**Volume per atom of CsAuBr2Cl (Cm) as a function of pressure**

We asked at which pressure the volume per atom of CsAuBr2Cl (Cm) reaches 29.47 Å³, to within 0.10 Å³, and answered this with PBEsol calculations in GPAW. The setting can take only the values 0, 0.5, 1, 1.5 and 2 GPa, and no other values were available for the calculations.

Starting at 1.5 GPa, we obtain 29.71 Å³. At this point the value is too high. It is known that pressure lowers the volume per atom. Following this, we chose 2 GPa, which gives 29.19 Å³. Settings 1.5 GPa and 2 GPa are adjacent, and their results enclose the target of 29.47 Å³. Neither is close enough, however. The best available choice is 1.5 GPa, which gives 29.71 Å³. Drawing a straight line between the two results, one would expect the target near 1.73 GPa.